Out of 15 crystals of space group Pm that contain selenium, which has a mean nearest-neighbour distance of 2.78 Å, within 0.02 Å? I computed candidates one after another with SevenNet-l3i5 in SevenNet 0.13.0. Each candidate's mean atomic mass is known in advance:

| candidate | mean atomic mass (u) |
|---|---|
| BaHgSeO | 108.2 |
| Zr3TiSe2O6 | 48.0 |
| Zn5HgSe6 | 83.4 |
| Ge3SnTe2SeS | 87.9 |
| Cd3PbTe2Se2 | 119.7 |
| Ge3SnTe2Se2 | 93.7 |
| Cd3HgSeS3 | 89.1 |
| Zn3PbTe2Se2 | 102.1 |
| Zn4TeSeS2 | 66.5 |
| Zn7HgSeS7 | 60.1 |
| Zn7HgSe4S4 | 68.9 |
| MgZn7Se8 | 69.6 |
| Zn7HgSe8 | 80.6 |
| BaZnSeO | 74.4 |
| BaCdSeO | 86.2 |

The choice uses a trend from earlier results for crystals of space group Pm that contain selenium: where the mean atomic mass is higher, the mean nearest-neighbour distance is mostly larger too. Zn7HgSe8 goes first and gives a mean nearest-neighbour distance of 2.50 Å. Fell short. Next, Zn3PbTe2Se2, whose mean atomic mass is higher at 102.1 u, gives 2.60 Å. As the value fell short of the target, Cd3PbTe2Se2, whose mean atomic mass is higher at 119.7 u, was calculated next and gave 2.79 Å. It matches 2.78 Å, which ends the search after three runs.